**A target transverse speed of sound among crystals of four elements**

We searched 11 crystals of four elements for a transverse speed of sound of 1.93 km/s within 0.10 km/s, calculating one candidate at a time with r2SCAN in the unnamed plane-wave code.

Each candidate's volume per atom, from earlier calculations:

```json
[
  {"candidate": "Al5Ga3As4N4", "structure": "Cm", "volume per atom (Å³)": 16.631},
  {"candidate": "Ba2MgTeO6", "structure": "Fm-3m", "volume per atom (Å³)": 13.473},
  {"candidate": "LiScCo4Se8", "structure": "F-43m", "volume per atom (Å³)": 19.513},
  {"candidate": "Zn3Si2GeP6", "structure": "C2", "volume per atom (Å³)": 19.189},
  {"candidate": "InAgTeSe", "structure": "P1", "volume per atom (Å³)": 25.046},
  {"candidate": "Li5ZrAs2N", "structure": "P4/mmm", "volume per atom (Å³)": 15.245},
  {"candidate": "Al5AsP3N", "structure": "Imm2", "volume per atom (Å³)": 18.390},
  {"candidate": "BaTi2PbO6", "structure": "Fm-3m", "volume per atom (Å³)": 12.466},
  {"candidate": "TiTaSi2Ge2", "structure": "F222", "volume per atom (Å³)": 15.054},
  {"candidate": "GaIn3As2P2", "structure": "Amm2", "volume per atom (Å³)": 25.639},
  {"candidate": "TiTaCN", "structure": "P4/mmm", "volume per atom (Å³)": 10.346}
]
```

Earlier results for crystals of four elements show that those with a larger volume per atom mostly have a lower transverse speed of sound, which guides the choice.

For TiTaCN, the first candidate, the result is 4.49 km/s.

Since the value is too high, we pick InAgTeSe with its larger volume per atom (25.046 Å³) and obtain 1.65 km/s.

Since the value is too low, we pick LiScCo4Se8 with its smaller volume per atom (19.513 Å³) and obtain 2.30 km/s.

After three runs, the search stops without a find. Going by the results and the search rule, the volume per atom should be between 19.513 Å³ and 25.046 Å³, and none of the remaining candidates has a value in that range. The closest was InAgTeSe, with 1.65 km/s.